We want a density of 15.64 g/cm³ for TaCoIrRu (Pmmm), within 0.02 g/cm³. The setting to change is the strain along [010] under uniaxial stress. All runs are PBE calculations in VASP. The choice is limited to 0, +1.2, +2.4 and +3.6 %. A run at a setting in between is not possible.

We start at +2.4 %. The result is 15.61 g/cm³. So far the result is too low. Because stretching a crystal usually lowers its density, the next setting is 0 %. It gives 15.76 g/cm³.

Since the target falls between the results at 0 % and +2.4 %, we go to +1.2 %. There we obtain 15.69 g/cm³. There is no setting between +1.2 % and +2.4 %. The target, 15.64 g/cm³, falls between their results, but neither is close enough. The best we can do is +2.4 %, which gives 15.61 g/cm³. If the value changed linearly between the two, it would reach the target at about +1.9 %.